Computational search for a given formation energy in crystals of space group Amm2 that contain oxygen

The search concerns which of 10 crystals of space group Amm2 that contain oxygen has a formation energy of −2.57 eV/atom to within 0.04 eV/atom. Candidates are evaluated one by one using LDA in GPAW.

Below, the candidates are given with the mean nearest-neighbour distance known from earlier calculations.

| candidate | mean nearest-neighbour distance (Å) |
|---|---|
| BaCaHf2O6 | 2.13 |
| Ba2TiSnO6 | 2.11 |
| PbTiO3 | 1.97 |
| TiGeO3 | 1.85 |
| BaHf2PbO6 | 2.14 |
| Ba2TiPbO6 | 2.11 |
| Ba2HfTiO6 | 2.11 |
| TiSnO3 | 1.91 |
| BaTiO3 | 2.07 |
| VSbO5 | 1.81 |

In previous results for crystals of space group Amm2 that contain oxygen, the mean nearest-neighbour distance and the formation energy tend to move in opposite directions, so a larger mean nearest-neighbour distance is taken to indicate a lower formation energy when candidates are selected.

The search begins with Ba2HfTiO6, for which a formation energy of −3.59 eV/atom is calculated. A smaller mean nearest-neighbour distance is sought next because the value is too low, and TiGeO3, with a mean nearest-neighbour distance of 1.85 Å, gives −2.49 eV/atom. The result lies above the target, and the next candidate is therefore TiSnO3, whose mean nearest-neighbour distance is larger at 1.91 Å. A value of −2.58 eV/atom is obtained. With this value, the target of −2.57 eV/atom is reached, and this crystal was taken as the answer after three runs.